### Screening of films with (100) faces for density of states near the Fermi level

Calculations with PBE in CP2K 2026.2, made for one candidate at a time, are used to identify which of 10 films with (100) faces has a density of states near the Fermi level of 1.11 states/eV per atom, within 0.02 states/eV per atom.

Earlier calculations give the mean nearest-neighbour distance of each candidate, as listed below.

```
candidate      crystal structure                     film  mean nearest-neighbour distance (Å)
NiRuGe2(100)                P2_1                   14.3 Å                               2.4432
WSi2(100)                 I4/mmm                    8.1 Å                               2.5633
Nb2NiW3(100)                   –  10 Å, Ni at the surface                               2.6370
TaV(100)                    Cmmm                    6.4 Å                               2.6130
RuO2(100)                 rutile                    6.7 Å                               1.9309
ScTaAl2(100)              Pmn2_1                    3.8 Å                               2.6735
AlNiCu(100)                 Imm2                    6.9 Å                               2.4871
TiSi(100)                   Cmmm                    9.0 Å                               2.6255
Co3NiSi4(100)               P2_1                    8.9 Å                               2.2662
NiSi(100)                   Pnma                    7.8 Å                               2.2910
```

Earlier results for films with (100) faces show that those with a larger mean nearest-neighbour distance mostly have a higher density of states near the Fermi level, and this guides the choice.

As a starting point, RuO2(100) is calculated, giving a density of states near the Fermi level of 0.74 states/eV per atom.

This is too low, so a crystal with a larger mean nearest-neighbour distance comes next: NiSi(100), whose mean nearest-neighbour distance is 2.2910 Å. It gives 0.57 states/eV per atom.

Against expectation from the mean nearest-neighbour distance, the value for NiSi(100) lies further from the target. Other factors evidently play a part, and the search continues. Because the last result is too low, Nb2NiW3(100) is chosen next for its larger mean nearest-neighbour distance, 2.6370 Å. It yields 1.05 states/eV per atom.

Since the result falls short of the target, the next candidate is ScTaAl2(100), with a larger mean nearest-neighbour distance of 2.6735 Å. Its result is 1.12 states/eV per atom.

Since its value falls within the tolerance, this crystal is the one sought.